The aim was to find, among 13 crystals that contain hafnium, one whose Debye temperature is 456 K to within 10 K, calculating candidates one after another with PET-OMat-S in UPET.

We already had the mean atomic mass of each candidate, listed here.

| candidate | structure | mean atomic mass (u) |
|---|---|---|
| HfNb3O8 | Pmmm | 48.77 |
| HfZn2Ge | P4/mmm | 95.47 |
| HfTaAlN3 | P3m1 | 71.41 |
| Zr3Hf | Cu3Au type | 113.04 |
| Hf3CN2 | Immm | 95.92 |
| Hf3V5N8 | Pmm2 | 56.39 |
| HfAlAu | half-Heusler | 134.15 |
| Hf3Ti3Cr2N8 | Immm | 55.94 |
| HfCoNiSi2 | P4/nmm | 70.46 |
| Hf2Ti5IrSi8 | Pm | 63.33 |
| HfAlPd | half-Heusler | 103.96 |
| Hf2NiCu | Amm2 | 119.80 |
| Zr2Hf4C5N | Pm | 80.87 |

For crystals that contain hafnium, earlier results show a lower Debye temperature mostly where the mean atomic mass is higher, so this trend guides the search. We started with HfAlPd, which gives 134 K. As this falls short of the target, we moved to HfNb3O8, a crystal with a lower mean atomic mass (48.77 u), which gives 547 K. A straight line through the last two results puts the target at a mean atomic mass of about 60.93 u. Of the remaining candidates, Hf2Ti5IrSi8 (63.33 u) comes nearest, and it gives 455 K. The result falls within the tolerance, so this is the crystal the search was looking for.